# Finding the pressure that gives MgGeO3 (R32) a target band gap

Target: a band gap of 3.02 eV ± 0.02 eV for MgGeO3 (R32). The setting varied is pressure, and each run is a BLYP calculation in Quantum ESPRESSO 7.5. Before these calculations, all geometries had been optimised using PBE. The available settings are limited to 0, 2, 4 and 8 GPa.

Run 1 is at 0 GPa and gives 2.81 eV.

An undershoot at the very first run, which used the outermost setting, leaves a single direction open. Moving one step in that direction, to 4 GPa, gives 3.01 eV. The result falls within the tolerance, which completes the search.